Among 14 crystals of four elements, a crystal with a density of 3.2 g/cm³, within 0.2 g/cm³, was sought. Candidates were calculated one after another with PBEsol in Quantum ESPRESSO.

The candidates and their known values of mean atomic mass were as follows.

```
candidate	mean atomic mass (u)
InAgSeS (R3m)	83
Na3PN2O6 (Imm2)	19
K2InCuCl6 (Fm-3m)	47
AlCuSO (R3m)	35
K2SnPbCl6 (P4/mmm)	62
Al2GaSbAs2 (I-4m2)	66
ZrHgCO (P3m1)	80
Zr2Ti5C3N4 (R3m)	37
LiNiSO (R3m)	28
Ga3In3Sb2P4 (P3m1)	77
ZnCd2Br4F2 (I4/mmm)	72
CuP2HO6 (R32)	22
BaScIr6Si4 (P6/mmm)	121
ZnCd2HgS4 (P-4m2)	77
```

Among crystals of four elements, a higher mean atomic mass had mostly gone with a higher density in earlier results, and the candidates were chosen accordingly. The search started with ZnCd2Br4F2, for which the result was 4.1 g/cm³. Since the value was above the target, the search moved to a lower mean atomic mass with K2SnPbCl6, at 62 u, which gave 3.0 g/cm³. This crystal was the one sought, and no further candidates were examined.